The question is which of these 14 crystals that contain lead has a formation energy of -2.5068 eV/atom, within 0.1000 eV/atom. The formation energy is calculated with SevenNet-0 in SevenNet, one candidate at a time. Earlier calculations give the volume per atom for every candidate, listed below.

```
candidate          volume per atom (Å³)
Sr2HfPbO6 (Fm-3m)                 14.93
ZrHfPb2O6 (I4/m)                  14.40
HgPtPb4 (I422)                    27.20
CdPbO3 (R-3)                      14.73
Sc4ZnPb (P-6m2)                   22.61
Cd2Pb3TeSe4 (Cm)                  28.55
Pb4Se3S (Pm-3m)                   29.33
Mg2PbTe2Se (Cm)                   35.01
MgPb4Te2Se3 (Cm)                  30.40
PbBi2Te4 (I-4m2)                  37.84
GePbB2O6 (R-3)                    11.42
CdPb2F6 (I4/mmm)                  16.14
GePb4C3 (P-43m)                   22.55
Ge3SnPb3C (Cm)                    28.92
```

In earlier results for crystals that contain lead, the volume per atom and the formation energy mostly rise together. A larger volume per atom therefore points to a higher formation energy, and that guides the choice.

For MgPb4Te2Se3, the first candidate, the result is -0.6043 eV/atom.

The result is above the target, so I moved to a crystal with a smaller volume per atom, namely Sr2HfPbO6 at 14.93 Å³. It gives -2.5236 eV/atom.

The value is acceptably close to -2.5068 eV/atom, which makes this crystal the answer.